The aim is to find the pressure at which AlGa (P4/mmm) has a Fermi velocity of 14.973 ×10⁵ m/s, within 0.030 ×10⁵ m/s. Each run is a PBE calculation in GPAW. The choice of setting is restricted to 0, 2, 4, 6 and 8 GPa.

The search begins at 0 GPa, which gives 14.653 ×10⁵ m/s. Too low at the extreme setting, so the next run moves inward. At 4 GPa the result is 14.975 ×10⁵ m/s. This is within the tolerance, and the search ends after two runs. By interpolation, the setting for exactly 14.973 ×10⁵ m/s is about 3.98 GPa.